To determine the share of Co replaced by Fe that gives Co (P6_3/mmc) a lattice parameter a of 2.4934 Å (within 0.0003 Å), I performed calculations with PET-OMat-S in UPET. The available data are limited to the settings 0, 2.78, 6.25 and 25 %.

The run at 0 %, with which I began, gives 2.4926 Å.
I began at one end of the range of settings, and the result there was too low. All remaining candidates lie on the opposite side, so the second run uses 2.78 %. It gives 2.4940 Å.
No setting meets the tolerance. The target of 2.4934 Å lies between the results for 0 % and 2.78 %, two neighbouring settings, but neither comes close enough. The nearer of the two is 2.78 %, with 2.4940 Å, and a straight line between the two results reaches the target at about 1.6 %.